We want to find the strain along [1-100] under uniaxial stress at which Zn3CdSe2S2 (P3m1) has a density of 4.880 g/cm³, within 0.005 g/cm³. The runs are done with Stillinger-Weber in LAMMPS. Keep in mind that calculations are available only at -2.4, -1.2, 0, +1.2 and +2.4 %, so the answer has to be one of these settings.

The first run, at 0 %, gives 4.924 g/cm³. So far the result is too high. Recall that stretching a crystal usually lowers its density. Following that, we try +2.4 % next and obtain 4.878 g/cm³. The target is met within the tolerance, and the search is complete.